The task in this entry is to find, among 16 crystals that contain copper, one whose density is 9.7 g/cm³ within 0.3 g/cm³. Each candidate is calculated separately with PBEsol in the unnamed plane-wave code. The table below gives the known mean atomic mass of all candidates.

| candidate | structure | mean atomic mass (u) |
|---|---|---|
| Nb2CuRu | I4/mmm | 88 |
| CuAuSn2 | P312 | 124 |
| Cu5Sn | R32 | 73 |
| Cu5Sn2Te7 | C2 | 103 |
| NbAlCu2 | P4/mmm | 62 |
| Hf2CoCuGe2 | R3m | 104 |
| Ta2NbCo2Cu | I4/mmm | 106 |
| Al6Cu5Pt | Pmmm | 56 |
| InCuSn2 | P4/mmm | 104 |
| Cu2GeSe3 | Cm | 73 |
| NiCu2Ag | P2 | 73 |
| Cu4GeTe5 | R-3m | 96 |
| LiCuS | P4_2/mmc | 34 |
| ScCuS2 | I-42d | 43 |
| GaCuSe2 | P-4m2 | 73 |
| Ti2GaCu | I4/mmm | 57 |

I choose candidates with the help of earlier results for crystals that contain copper: in these, the mean atomic mass and the density mostly rise together, so a higher mean atomic mass points to a higher density. A first calculation, for Cu5Sn, gives a density of 9.3 g/cm³. The value falls short of the target. Next comes Nb2CuRu, with a higher mean atomic mass of 88 u, and it gives 9.8 g/cm³. This crystal fits 9.7 g/cm³, and it ends the search after two runs.